The aim is a uniaxial stress of -0.69 GPa for Al2In2As3N (Pm), within 0.10 GPa, and the strain along [100] under uniaxial stress needed for it is determined by calculation (LDA, VASP). Runs are possible at -2.4, -1.2, +1.2 and +2.4 % and at no other settings.

A first run was made at +2.4 %, giving 1.51 GPa. Because more stretching needs more tensile stress, a value that is too high indicates on which side the next setting should lie. The run is therefore made with -1.2 %. It gives -0.68 GPa. The tolerance is met, so the search is ended here.